The task is to pick out, from 8 films with (11-20) faces, one that has a surface energy of 0.52 J/m² within 0.04 J/m². We calculate the surface energy for a single candidate at a time with PBE, run in VASP 6.6.1.

The mean nearest-neighbour distance of each candidate is already known from earlier calculations, and the table below lists it.

| candidate | crystal structure | film | mean nearest-neighbour distance (Å) |
|---|---|---|---|
| MgPbTeSe(11-20) | R3m | 6.4 Å | 2.752 |
| InNiCu(11-20) | P3m1 | 8.7 Å | 2.564 |
| Co2NiSi6(11-20) | P-3m1 | 3.8 Å | 2.293 |
| MoSiC2(11-20) | R3m | 4.7 Å | 1.881 |
| TiAs(11-20) | P6_3/mmc | 5.5 Å | 2.467 |
| Al7Cu(11-20) | R-3m | 5.7 Å | 2.674 |
| InAuTe2(11-20) | P3m1 | 6.9 Å | 2.757 |
| AlP(11-20) | wurtzite | 11.7 Å | 2.349 |

A helpful pattern comes from earlier results for films with (11-20) faces: when the mean nearest-neighbour distance is larger, the surface energy is mostly lower. We use this to decide where to look.

Our first choice is InAuTe2(11-20). Its surface energy turns out to be 0.15 J/m². To bring the value up toward the target, we pick a crystal with a smaller mean nearest-neighbour distance, namely TiAs(11-20) with 2.467 Å. It yields 1.38 J/m². Estimate by straight line: mean nearest-neighbour distance ≈ 2.670 Å. Next Al7Cu(11-20) (2.674 Å): 0.96 J/m². Since the result is too high, the next candidate should have a larger mean nearest-neighbour distance. MgPbTeSe(11-20), at 2.752 Å, gives 0.43 J/m². At this point the search has come to an end without a match. Judging from the results so far and the rule that guided the search, the crystal we are looking for should have a mean nearest-neighbour distance between 2.674 Å and 2.752 Å. However, none of the candidates we have not yet tried falls in that range, so there is nothing left to test. The closest result we obtained was that of MgPbTeSe(11-20), at 0.43 J/m², after four runs in total.